The biaxial strain in the (110) plane at which the density of ScB12 (Fm-3m) reaches 2.98 g/cm³, within 0.01 g/cm³, was determined from PET-MAD-S 1.6 calculations performed with UPET. Runs can be performed only at the settings -2.25, -1.5, -0.75 and 0 %, and no intermediate values are accessible.

The search was started at 0 %, where 2.86 g/cm³ was found. The value obtained so far was too low. Since stretching a crystal usually lowers its density, the search moved to −1.5 %, which gave 2.94 g/cm³. A linear estimate based on the last two results places the target near −2.25 %. The closest available setting is −2.25 %, at which 2.98 g/cm³ was obtained. The target of 2.98 g/cm³ is thus met within the tolerance, and the search was concluded after three runs.